We search for the thickness of a film with (100) faces that gives Ga3As2P (I-4m2) an ionisation energy of 5.042 eV within 0.010 eV. The ionisation energy is calculated with PBE in the unnamed plane-wave code. Only the settings 4, 6, 8 and 10 Å are available for calculation.

The first run, at 10 Å, gives 5.001 eV. At the starting setting, which lies at one end of the range, the value came out too low. All remaining candidates lie on one side of this setting. Of these, 6 Å was run next. Its result is 5.088 eV. The runs at 6 Å and 10 Å lie on either side of the target. The next run, at 8 Å, gives 5.047 eV. This result matches the target of 5.042 eV within the tolerance. The search ends here, after three runs.